A search among crystals that contain sodium for a given formation energy

To find a crystal among 13 crystals that contain sodium whose formation energy equals -0.59 eV/atom within 0.10 eV/atom, we calculated the formation energy candidate by candidate using LDA in VASP 6.6.1. The table below lists the volume per atom of each candidate, as known from earlier calculations.

```
candidate    structure  volume per atom (Å³)
NaLaTi2O6       P4/mmm                  11.3
NaAg2PS4       P-42_1m                  21.3
Na4Ta3NbO12      Im-3m                  12.1
NaBrF           I4/mmm                  17.8
NaAg2BiS4        I-42m                  24.5
RbNaPb2Br6      P4/mmm                  38.3
NaNbAg2S4        I-42m                  22.8
Na3LiS4          P-3m1                  19.1
NaSc2NbO6         P4mm                  12.5
NaAg3S2          Fd-3m                  18.1
KNaTe           P4/nmm                  32.2
NaAgSe          P4/nmm                  20.2
NaNbBi2O6         P4mm                  14.4
```

The choice of candidates was guided by earlier results for crystals that contain sodium, in which a larger volume per atom mostly goes together with a higher formation energy.

1. The first candidate, NaAg2PS4, gives a formation energy of -0.45 eV/atom.
2. This is above the target, so we turned to a crystal with a smaller volume per atom, namely NaAgSe (20.2 Å³), which gives -0.61 eV/atom.

Its value matches the target of -0.59 eV/atom within the tolerance, so this is the crystal that was sought.